We are looking for a crystal among 11 crystals that contain nitrogen whose transverse speed of sound is 2.850 km/s, to within 0.070 km/s. Each candidate is calculated with MACE-MPA-0+D3(BJ) in MACE, one after the other.

Below are the values of volume per atom for all candidates, as obtained in earlier calculations.

| candidate | volume per atom (Å³) |
|---|---|
| SiGe5N8 (R-3m) | 9.7 |
| AlGa2In3N6 (P1) | 13.2 |
| Ba5CaSb2N2 (I4/mmm) | 30.8 |
| Ga2InN3 (Imm2) | 12.7 |
| AlGa4InN6 (Cm) | 11.9 |
| Hf2GeN2O3 (Cmc2_1) | 13.2 |
| SiGe3Sn2N8 (C2) | 12.3 |
| LaSc4InN6 (C2/m) | 12.6 |
| AlGa2N3 (Imm2) | 11.1 |
| SiGe2Sn3N8 (Pm) | 14.2 |
| YAlGaN3 (P2_1) | 12.7 |

Earlier results for crystals that contain nitrogen show that those with a larger volume per atom mostly have a lower transverse speed of sound. We use this to guide the choice of candidates. We started with YAlGaN3, which gives 3.691 km/s. The result is above the target, which points to a crystal with a larger volume per atom. Next is SiGe2Sn3N8 (14.2 Å³), giving 2.803 km/s. This crystal meets the target within the tolerance, so no further candidates were needed after two runs.